At which pressure does the mean nearest-neighbour distance of Sn2TeSe2S (P3m1) come to 2.7536 Å, within 0.0020 Å? We determine this with PBE+D3(BJ) in VASP. The available settings are 0, 2, 4 and 6 GPa, and no others.

The first run, at 0 GPa, gives 2.7731 Å.

The current result is too high. It is known that pressure usually brings the atoms closer together. The search accordingly steps to 2 GPa, where the value becomes 2.7629 Å.

From a linear estimate through the last two runs, the target lies at about 3.8 GPa. The closest setting we can use is 4 GPa, which gives 2.7539 Å.

This lies within the tolerance of the target, so the search ends.